## Finding the pressure at which ZrO2 (fluorite) reaches a target volume per atom

The aim of this numerical experiment is to find the pressure at which the volume per atom of ZrO2 (fluorite) reaches 11.129 Å³, within 0.020 Å³, using SevenNet-0 calculations in SevenNet 0.13.0. Only the settings 0, 2, 4 and 6 GPa are admissible in the runs, which means that the search proceeds over these values alone.

A first calculation at 0 GPa gives a value of 11.377 Å³.

As the current result is too high and pressure lowers the volume per atom, the search continues on the side this indicates, with 4 GPa. That run gives 11.183 Å³.

A linear estimate based on the two latest runs puts the target near 5.1 GPa. Running at 6 GPa, the nearest available setting, we obtain 11.091 Å³.

No available setting meets the tolerance. The target of 11.129 Å³ lies between the results for the neighbouring settings 4 GPa and 6 GPa, but neither comes close enough. The closer of the two is 6 GPa, with 11.091 Å³, and a straight line between the two results reaches the target at about 5.2 GPa.